Crystals of space group P-6m2: selection by minimum optical phonon frequency

Calculations with HSE06 in the unnamed code, made for one candidate at a time, are used to identify which of 8 crystals of space group P-6m2 has a minimum optical phonon frequency of 162.94 cm⁻¹, within 3.00 cm⁻¹. Known from earlier calculations, the bulk modulus of the candidates is as follows.

```
candidate   bulk modulus (GPa)
Sr2NiCuSb2                55.0
Sr2NiCuAs2                66.2
NbRuGe                   235.3
VRuGe                    234.5
V3MoN4                   386.3
Sr2NiCuP2                 75.3
Ta3MoN4                  374.4
LaAlGa                    68.2
```

Among crystals of space group P-6m2, a higher bulk modulus has mostly gone with a higher minimum optical phonon frequency in earlier results. The choice of candidate follows this.

The first candidate is NbRuGe, with a calculated minimum optical phonon frequency of 123.75 cm⁻¹.

A higher bulk modulus is needed after this low result, and Ta3MoN4, at 374.4 GPa, is calculated next, giving 161.02 cm⁻¹.

This crystal is therefore the one sought, and the search ends.